In this exercise, the biaxial strain in the (0001) plane is varied until the mean nearest-neighbour distance of Zr4HfN5 (R-3m) equals 2.290 Å within 0.002 Å. The values are calculated with PBE using VASP 6.6.1. Runs may be carried out at -2, -1, 0, +1 and +2 %, and at no other settings.

We begin at 0 %, which yields 2.280 Å.

Because stretching a crystal usually moves its atoms apart, a result that is too low tells us on which side of the current setting to look. The next run uses +2 % and yields 2.299 Å.

A straight line through the last two runs reaches the target at about +1.1 %. The nearest available setting is +1 %, which gives 2.289 Å.

This value is close enough to 2.290 Å, and the search is complete after three runs.